The question here is which of 14 crystals with the wurtzite structure has a minimum direct gap of 3.29 eV, within 0.10 eV. We calculate the minimum direct gap for one candidate at a time with HSE06 in VASP 6.6.1. The structures used here come from an earlier relaxation with r2SCAN. Known mean atomic mass of the candidates:

```
candidate,mean atomic mass (u)
AlSb,74.37
InN,64.41
LaN,76.46
AlP,28.98
MgSe,51.64
CuF,41.27
GaN,41.87
BSb,66.28
AlN,20.49
CdTe,120.00
GaSb,95.74
HgS,116.33
GaP,50.35
BP,20.89
```

In earlier results for crystals with the wurtzite structure, the crystals with a smaller minimum direct gap were mostly the ones with a higher mean atomic mass, so we use the mean atomic mass to guide the search.

Our first calculation is for GaSb. The result is 0.78 eV. To bring the value up, we choose a crystal with a lower mean atomic mass, namely CuF (41.27 u). The result is 2.33 eV. That is too low, so we pick a crystal with a lower mean atomic mass next: AlN, whose mean atomic mass is 20.49 u. It gives 5.62 eV. A straight line through the last two results puts the target at a mean atomic mass of about 35.21 u. Of the candidates left, AlP comes nearest (28.98 u), and it gives 3.24 eV. With 3.24 eV, AlP is within range of 3.29 eV. The search needed four runs.